## Finding the thickness of a film with (110) faces that gives HgSe (zinc blende) a chosen band gap

We want the band gap of HgSe (zinc blende) to come to 0.8 eV, give or take 0.1 eV, by changing the thickness of a film with (110) faces. Each run is a calculation with r2SCAN+rVV10 in VASP 6.6.1. A relaxation with r2SCAN preceded these calculations and provided the crystal structures. Only the following settings are available for runs: 4.3, 8.7, 13 and 17.4 Å.

The first run, at 17.4 Å, gives 0.3 eV.

An initial calculation at the limit of the range gave a value below the target. Only settings in one direction are therefore left, and 8.7 Å follows with 0.8 eV.

We have reached the target of 0.8 eV within the tolerance, which ends the search.